This section records a search for the biaxial strain in the (110) plane that brings the in-plane stress of CdCu2GeSe4 (I-42m) to 1.4 GPa, with a tolerance of 0.2 GPa. All runs use PET-OMAD-S in UPET. Calculations are available only at the following settings: -1.5, -0.75, +0.75 and +1.5 %.

The first setting tried is -1.5 %, and the value there is -1.6 GPa. Because more stretching needs more tensile stress, a value that is too low points the search towards -0.75 %, where the result is -0.8 GPa. The last two runs, joined by a straight line, point to about +1.31 %. The nearest setting that can be used is +1.5 %, giving 1.5 GPa. The result agrees with the target of 1.4 GPa within the tolerance, so the search stops here.